# Progress on a search of crystals of space group R-3 that contain tellurium by band gap

Using r2SCAN in VASP 6.6.1, we calculate the band gap of 8 crystals of space group R-3 that contain tellurium one at a time until we find one at 0.9 eV, within 0.1 eV. Below are the values of mean nearest-neighbour distance for all candidates, as obtained in earlier calculations.

```
candidate	mean nearest-neighbour distance (Å)
CaMg3Te8	2.85
LaScB2Te6	2.35
ZrTeH2O6	1.56
TiTeH2O6	1.54
TlMo6Te8	2.76
Mn3TeO6	1.98
HfTeH2O6	1.56
Mg6TeSeO12	1.90
```

Earlier results for crystals of space group R-3 that contain tellurium show that those with a larger mean nearest-neighbour distance mostly have a smaller band gap. We use this to guide the choice of candidates.

1. We started with HfTeH2O6, which gives 3.6 eV.
2. Since the value is too high, we picked TlMo6Te8, which has a larger mean nearest-neighbour distance of 2.76 Å. The result is 0.0 eV.
3. The last two results define a straight line that reaches the target at a mean nearest-neighbour distance of about 2.46 Å. Among those left, LaScB2Te6 is closest (2.35 Å), and its result is 1.1 eV.

The search has ended without a match. Taken together, the results so far and the rule that guided the search place the wanted crystal at mean nearest-neighbour distance between 2.35 Å and 2.76 Å, but none of the untried candidates falls in that range. The nearest result came from LaScB2Te6, at 1.1 eV.